We search 10 crystals that contain tantalum for a formation energy of -2.92 eV/atom, allowing 0.05 eV/atom. One candidate at a time is calculated with PBEsol in VASP 6.6.1.

The mean nearest-neighbour distance of every candidate is already known from earlier calculations. The table lists these values.

| candidate | mean nearest-neighbour distance (Å) |
|---|---|
| Ti2TaGe3 (P2/c) | 2.637 |
| TaNbWMoAs8 (Cm) | 2.569 |
| TaCrAl10 (P312) | 2.712 |
| Ti2TaNbN4 (Pmm2) | 2.144 |
| TaWMo3N5 (P3m1) | 2.164 |
| TaNbAs2 (Pmm2) | 2.607 |
| TaVNi6 (Pmm2) | 2.454 |
| BaTaS3 (P6_3/mmc) | 2.659 |
| TaIr2Mo (P4/mmm) | 2.743 |
| Hf2Ta3O10 (C2/m) | 2.110 |

For crystals that contain tantalum, earlier results link mean nearest-neighbour distance and formation energy: where the mean nearest-neighbour distance is larger, the formation energy is mostly higher. This trend guides the choice. We start with TaIr2Mo and obtain -0.45 eV/atom. Too high, so we move to a smaller mean nearest-neighbour distance. For Hf2Ta3O10, with 2.110 Å, the result is -2.90 eV/atom. That meets the tolerance. The search ends here after two runs.